**Finding the pressure at which BaSrO2 (P4/mmm) reaches a target density**

For BaSrO2 (P4/mmm), we look for the pressure that gives a density of 5.756 g/cm³ within 0.030 g/cm³. Each run is a calculation with AM05 in ABINIT 10.8.3. The setup permits calculations at 0, 3, 6 and 12 GPa, and no other values can be chosen.

We begin at 0 GPa and obtain 5.553 g/cm³.

It is known that pressure raises the density. With the present value too low, the search therefore continues with 6 GPa, and the result is 5.927 g/cm³.

A linear estimate from the last two runs places the target near 3.3 GPa. We therefore run at 3 GPa, the closest setting available, and obtain 5.750 g/cm³.

This agrees with the target of 5.756 g/cm³ within the tolerance, which concludes the search after three runs.